Searching films with (010) faces that contain silicon for a target work function

Which of 11 films with (010) faces that contain silicon reaches a work function of 4.06 eV, within 0.03 eV? We answer by computing candidates in turn with PBE in VASP 6.6.1.

The table gives the mean nearest-neighbour distance of the candidates, taken from earlier calculations.

| candidate | crystal structure | film | mean nearest-neighbour distance (Å) |
|---|---|---|---|
| Ti2NiPtSi2(010) | Pmc2_1 | 21.7 Å | 2.43 |
| WSiGe(010) | Cmcm | 8.1 Å | 2.59 |
| Ni3PdSiGe(010) | P2_1/m | 5.6 Å | 2.37 |
| ZrSiGe(010) | Fdd2 | 6.8 Å | 2.64 |
| NiPdSiGe(010) | Pmn2_1 | 11.4 Å | 2.38 |
| NiPtSi2(010) | Pmn2_1 | 10.8 Å | 2.35 |
| NiIrSi2(010) | Pmc2_1 | 6.0 Å | 2.30 |
| CoNiSiGe(010) | Pmc2_1 | 11.8 Å | 2.29 |
| Co2Si(010) | Pnma | 3.7 Å | 2.37 |
| NiSi(010) | Pnma | 10.2 Å | 2.27 |
| TiPtSi2(010) | Pmc2_1 | 14.0 Å | 2.42 |

In earlier results for films with (010) faces that contain silicon, a larger mean nearest-neighbour distance usually accompanies a smaller work function. Candidates are chosen with this in mind.

Our first candidate, CoNiSiGe(010), yields 4.30 eV. The value lies above the target, so we move to a larger mean nearest-neighbour distance. NiPtSi2(010) has 2.35 Å and gives 4.86 eV. Contrary to the trend, NiPtSi2(010) takes us further from the target. This shows that the mean nearest-neighbour distance does not decide everything. We continue. Since the value is above the target, we try ZrSiGe(010), with a larger mean nearest-neighbour distance of 2.64 Å. This gives 3.56 eV. Since the value is below the target, we try Ti2NiPtSi2(010), with a smaller mean nearest-neighbour distance of 2.43 Å. This gives 4.07 eV. The target, 4.06 eV, is thus met by this crystal. In total the search took four runs.